ZrTi4N5 (R-3m): biaxial strain in the (0001) plane needed for a given density

Target: a density of 6.145 g/cm³ (within 0.009 g/cm³) for ZrTi4N5 (R-3m). The biaxial strain in the (0001) plane is varied and each setting is calculated with GFN1-xTB in tblite. The answer is limited to the computed settings, which are -0.8, 0, +0.8 and +1.6 %.

At 0 %, the starting point, the result is 6.272 g/cm³. The value so far is too high. Since stretching a crystal usually lowers its density, the next run uses +0.8 %, which gives 6.210 g/cm³.

A straight line through the last two runs reaches the target at about +1.64 %. The nearest available setting, +1.6 %, gives 6.149 g/cm³. The result lies within the tolerance, and the search stops here.